For a set of 8 crystals of space group P-3m1 that contain fluorine, the task is to find one with a minimum direct gap of 1.20 eV, within 0.30 eV. Candidates are calculated one by one with HSE06@PBE in GPAW. All structures used here had first been relaxed with r2SCAN. The candidates and their known mean atomic masses are listed in the table.

\begin{tabular}{lr}
\hline
candidate & mean atomic mass (u) \\
\hline
Ca2AsF & 44 \\
LuF3 & 58 \\
CsRbZrF6 & 47 \\
Ba2NF & 77 \\
Ca2PF & 33 \\
Cd2HgF6 & 60 \\
Ca2NF & 28 \\
KAgF2 & 46 \\
\hline
\end{tabular}

Among crystals of space group P-3m1 that contain fluorine, a higher mean atomic mass has mostly come with a larger minimum direct gap in earlier results. The search used this to decide which candidate to try.

Ba2NF is calculated first, with a result of 2.66 eV.

This is too high, so a crystal with a lower mean atomic mass is next: Cd2HgF6, whose mean atomic mass is 60 u. It gives 3.91 eV.

Cd2HgF6 moves the result away from the target instead of closer, so other factors besides the mean atomic mass matter. The search goes on. Since the value is too high, the next candidate is CsRbZrF6, with a lower mean atomic mass of 47 u. Its result is 9.55 eV.

The result of CsRbZrF6 goes against the rule of thumb and lies further from the target, so the mean atomic mass does not explain everything. The search continues. Since the value is too high, the next candidate is Ca2PF, with a lower mean atomic mass of 33 u. Its result is 1.03 eV.

The result matches the target of 1.20 eV within the tolerance, so this crystal is the one sought.